The biaxial strain in the (10-10) plane is sought at which SiC (P3m1) has a density of 3.19 g/cm³ (tolerance 0.01 g/cm³). Runs are done with Tersoff in LAMMPS 22 Jul 2025. Calculations are restricted to the settings -2, -1, 0, +1 and +2 %.

Starting at 0 %, the result is 3.30 g/cm³. The result so far is too high, and stretching a crystal usually lowers its density. On that basis the search continues with +1 %, which returns 3.24 g/cm³. A straight line through the last two runs reaches the target at about +1.8 %. The nearest available setting, +2 %, gives 3.19 g/cm³. This agrees with the target within tolerance, which ends the search.